To establish the biaxial strain in the (001) plane that gives Al2GaN3 (I-4m2) a density of 4.30 g/cm³, within 0.01 g/cm³, a series of PBEsol calculations is run in VASP 6.6.1. Calculations are available only at -3, -2, -1 and 0 %.

Starting at 0 %, the calculation gives 4.26 g/cm³.

So far the result is too low. It is known that stretching a crystal usually lowers its density. The search therefore moves to −1 %, and the result there is 4.30 g/cm³. The result meets the target of 4.30 g/cm³ within the tolerance, so the search stops after two runs.